### Identification of a crystal with the required work function among films with (0001) faces

Sought is the crystal among 12 films with (0001) faces with a work function of 4.910 eV, within 0.100 eV. The work function is calculated one candidate at a time with PBE in SIESTA.

The mean nearest-neighbour distance of each candidate is known from earlier calculations and is listed below.

```
candidate         crystal structure                               film  mean nearest-neighbour distance (Å)
TiAg(0001)                        –             9 Å, Ag at the surface                                 2.82
GeSb3(0001)                       –            15 Å, Ge at the surface                                 2.87
Sc2S2O(0001)                      –              7 Å, S at the surface                                 2.33
Sb(0001)                          –            15 Å, Sb at the surface                                 2.94
Sn3F(0001)                        –   12 Å, H-capped, F at the surface                                 2.42
Li2Mg15Ag3(0001)                  –            12 Å, Li at the surface                                 3.03
Sn3Cl(0001)                       –  12 Å, H-capped, Cl at the surface                                 2.63
Lu(0001)                        hcp                             13.7 Å                                 3.36
AgAu(0001)                        –            10 Å, Au at the surface                                 2.86
TiNb(0001)                        –             9 Å, Nb at the surface                                 2.91
Rh3W(0001)                 P6_3/mmc                              4.3 Å                                 2.53
Ga3Pt2(0001)                      –            10 Å, Ga at the surface                                 2.60
```

Earlier results for films with (0001) faces show that those with a larger mean nearest-neighbour distance mostly have a smaller work function. This is used to guide the choice of candidates.

1. Sc2S2O(0001) is calculated first, giving 5.496 eV.
2. Since the value is too high, Sn3F(0001) is calculated next for its larger mean nearest-neighbour distance of 2.42 Å. The result is 7.063 eV.
3. The value for Sn3F(0001) departs from the target despite the rule of thumb, indicating that the mean nearest-neighbour distance is not decisive by itself. The search proceeds. Since the value is too high, TiNb(0001) is calculated next for its larger mean nearest-neighbour distance of 2.91 Å. The result is 4.371 eV.
4. The linear estimate based on the last two results is a mean nearest-neighbour distance of 2.81 Å. TiAg(0001), with 2.82 Å, is the closest candidate left, and 3.660 eV is obtained.
5. The result for TiAg(0001) moved away from the target, against the rule of thumb, so the mean nearest-neighbour distance is not all that counts. The search is continued. Since the value is too low, Rh3W(0001) is calculated next for its smaller mean nearest-neighbour distance of 2.53 Å. The result is 4.869 eV.

This matches 4.910 eV within the tolerance, so the search is concluded with this crystal.